For In2AsP (Cm), we search for the share of In replaced by Ga that gives a lattice parameter a of 15.712 Å within 0.060 Å, calculating each setting with SCAN in VASP 6.6.1. Keep in mind that calculations are available only at 0, 16.7, 66.7, 83.3 and 100 %, so the answer has to be one of these settings.

The first run, at 66.7 %, gives 14.983 Å.

Since the result lies below the target and a single run shows no trend, we add a run at 16.7 %. It gives 15.537 Å.

Fitting a straight line to the last two results suggests 1 %. Rounding to the nearest available setting, we run 0 % and get 15.703 Å.

This is within the tolerance, so the search stops here.